On the share of As replaced by P needed for a given lattice parameter a in AlAsO4 (I-4)

For AlAsO4 (I-4), the aim is a lattice parameter a of 5.0017 Å, within 0.0050 Å, and the share of As replaced by P needed for it is sought through calculations with MACE-MPA-0+D3(BJ) in MACE. Runs could be performed at 0, 25, 50, 75 and 100 % and at no other settings.

A first calculation at 75 % gives 5.0108 Å.

With the result too high and no direction yet known, a second run is made at 50 %, giving 5.0484 Å.

The direction was wrong. On the other side, at 100 %, the value is 4.9985 Å.

That result is within the tolerance, and no further runs were needed.

An interpolation between the runs puts exactly 5.0017 Å at about 93.5 %.